## Finding a crystal with a set Debye temperature among crystals that contain germanium

Which of 9 crystals that contain germanium had a Debye temperature of 541.63 K, within 4.00 K? We calculated one candidate after another with Tersoff in LAMMPS. Below is the mean atomic mass of each candidate, which was known before the search.

\begin{tabular}{lr}
\hline
candidate & mean atomic mass (u) \\
\hline
SiGe3 (P-4m2) & 61 \\
Si11Ge (Pmm2) & 32 \\
Si7Ge5 (Cm) & 47 \\
SiGe (Pm) & 50 \\
Si13Ge (Cm) & 31 \\
SiGe (Cm) & 50 \\
Si9Ge5 (R3m) & 44 \\
Si9Ge (I-4) & 33 \\
SiGe (P3m1) & 50 \\
\hline
\end{tabular}

The choice was guided by earlier results for crystals that contain germanium: a higher mean atomic mass mostly went with a lower Debye temperature.

The first candidate was Si7Ge5, with a Debye temperature of 463.87 K. Too low: the next choice was Si13Ge, whose mean atomic mass was lower at 31 u. The result was 549.25 K. From a straight line through the two latest results, the target lay near a mean atomic mass of 32 u. We took Si11Ge, at 32 u, and obtained 545.35 K. This was the crystal being looked for, and the search ended there.